The question is which of 12 crystals that contain zinc has a formation energy of −1.3060 eV/atom, within 0.0700 eV/atom. The formation energy is calculated with LDA in the unnamed plane-wave code, one candidate at a time.

The mean atomic mass is available for all candidates. The table shows it.

```
candidate           mean atomic mass (u)
MgZn4CdSe6 (P3m1)                     73
CaZn3O4 (C2/m)                        38
ZnTe (zinc blende)                    96
La2ZnGaNi8 (P-6m2)                    74
ZnCdTeSe (R3m)                        96
Zn3BeCd4S8 (Pm)                       57
ZnBi (Pbca)                          137
Zn6SnO8 (Fm-3m)                       43
ZnCd3Te4 (P-43m)                     114
CeZn2 (P6/mmm)                        90
Na2MgZn (P6_3/mmc)                    34
ZnCdSe2 (P3m1)                        84
```

The choice of candidates relies on earlier results for crystals that contain zinc. There, the formation energy mostly rises with the mean atomic mass. Those with a higher mean atomic mass mostly have a higher formation energy. The first candidate is ZnBi. Its formation energy comes out as 0.1452 eV/atom. Since the value is too high, MgZn4CdSe6 follows. Its mean atomic mass of 73 u is lower. The calculation gives −0.7188 eV/atom. The value lies above the target. So the next candidate should have a lower mean atomic mass. Zn6SnO8 is chosen, at 43 u. Its result is −1.5932 eV/atom. The target should lie near a mean atomic mass of 53 u, by a straight line through the last two results. Zn3BeCd4S8 has 57 u, the nearest value left. The calculation gives −0.7850 eV/atom. After four runs, the search is closed without a result. By the guiding rule and the values obtained, the wanted crystal should have a mean atomic mass between 43 u and 57 u. No remaining candidate has a mean atomic mass in that range. The nearest value came from Zn6SnO8, at −1.5932 eV/atom.